# Dependence of the density of YSc2N3 (P-3m1) on pressure

At which pressure does the density of YSc2N3 (P-3m1) come to 5.00 g/cm³, within 0.01 g/cm³? This is determined from PBE calculations carried out in VASP. Within the present scheme, calculations are possible exclusively at 0, 3, 6 and 12 GPa.

The search begins at 12 GPa, where the value is 5.15 g/cm³.

The current value is too high. It is known that pressure raises the density. The search therefore moves to 3 GPa, which yields 4.93 g/cm³.

A straight line through the last two runs reaches the target at about 5.9 GPa. The nearest available setting, 6 GPa, gives 5.01 g/cm³.

The result is within the tolerance, so the search is complete after three runs.